Calculations with SCAN in GPAW were used to find the strain along [001] under uniaxial stress at which the minimum direct gap of SrSnO3 (cubic perovskite) came to 2.420 eV, to within 0.020 eV. All crystals were taken in structures that had already been relaxed with PBE. Runs were available for -2, -1, 0, +1 and +2 %, and only for these.

The first run, at 0 %, gave 2.464 eV. Too high so far. The direction could not be told from one run, so a run at +1 % was added, which gave 2.385 eV. Neither 0 % nor +1 % gave a result within the tolerance, although the target of 2.420 eV lay between their results and no available setting lay between them. The closest result was 2.385 eV, for +1 %. A straight line between the two results reached the target at about +0.6 %.